In this part I wanted to find out at which biaxial strain in the (001) plane the band gap of ZnCdO2 (Cm) reaches 0.392 eV, within 0.007 eV. To answer this I ran calculations with r2SCAN in VASP. I could only run the calculations at -4.5, -3, -1.5 and 0 %.

At -3 %, where I began, the value came out as 0.370 eV. Since the result was too low and a single run did not show the direction, I ran a second calculation at -4.5 %, which gave 0.337 eV. From a linear estimate based on the last two runs, the target should be at about -2.0 %. I ran the closest available setting, -1.5 %, and got 0.407 eV. Neither -3 % nor -1.5 % gives a result within the tolerance of the target, although the target of 0.392 eV lies between their results and the two settings are neighbours. The best I could get was 0.407 eV with -1.5 %. A straight line between the two results reaches the target at roughly -2.1 %.